Exercise: which of 9 crystals with the wurtzite structure has an effective hole mass of 0.56 mₑ, within 0.01 mₑ? The effective hole mass is calculated with mBJ in VASP, one candidate at a time. The crystal structures were relaxed beforehand with PBEsol. We already know the minimum direct gap of every candidate from earlier calculations. The values are as follows.

<table>
<tr><th>candidate</th><th>minimum direct gap (eV)</th></tr>
<tr><td>CdS</td><td>2.74</td></tr>
<tr><td>InP</td><td>1.71</td></tr>
<tr><td>ZnSe</td><td>2.92</td></tr>
<tr><td>ZnS</td><td>3.89</td></tr>
<tr><td>BP</td><td>3.59</td></tr>
<tr><td>GaN</td><td>3.12</td></tr>
<tr><td>CdSe</td><td>2.02</td></tr>
<tr><td>BN</td><td>9.67</td></tr>
<tr><td>BAs</td><td>2.75</td></tr>
</table>

For crystals with the wurtzite structure, earlier results link the two properties: a larger minimum direct gap mostly comes with a larger effective hole mass. This tells us which candidate to try. We start with ZnS. The result is 0.66 mₑ. We are too high. A crystal with a smaller minimum direct gap should help. CdSe has 2.02 eV and gives 0.42 mₑ. Fit a straight line to the last two results. The target then lies at a minimum direct gap of roughly 3.11 eV. So we take GaN, whose minimum direct gap is 3.12 eV. It gives 0.56 mₑ. So this is the crystal we wanted. The search took three runs.